**Which share of Ca replaced by Sr gives the target Young's modulus for Ca3AsBr3 (Pm-3m)**

I wanted to find the share of Ca replaced by Sr at which Ca3AsBr3 (Pm-3m) had a Young's modulus of 53 GPa, to within 1 GPa, and ran PBEsol calculations in Quantum ESPRESSO 7.5 to find it. I was limited to runs at 0, 33.3, 66.7 and 100 %, so no intermediate settings were tried.

My first run was at 0 %. It gave 61 GPa.

The result from the first run, made at an end setting, was too high. Because no setting existed past that end, the search could only continue in one direction, and 66.7 % gave 53 GPa.

That was within the tolerance of the target, so the search stopped there.